### Biaxial strain in the (001) plane needed for a given band gap of Ge4TeSeS2 (Pm)

This search looks for the biaxial strain in the (001) plane at which Ge4TeSeS2 (Pm) has a band gap of 0.873 eV, within 0.010 eV. Each run uses rSCAN in GPAW 26.7.0. Before these calculations, all structures had been relaxed with rev-vdW-DF2. Runs are available only at -1, 0, +1 and +2 %.

Run one is at 0 % and gives 0.742 eV. This is below the target. A second run at +2 % is needed to see the trend. It gives 0.908 eV. The target lies between the results at 0 % and +2 %. The next run is at +1 %, between them. It gives 0.874 eV. The search finished after three runs. The last result is within the tolerance. An exact value of 0.873 eV would lie at about +0.99 %, by interpolation between the runs.

Below is a table of all runs from this description, listed in order of execution.

```
strain (%)  band gap (eV)
0                   0.742
2                   0.908
1                   0.874
```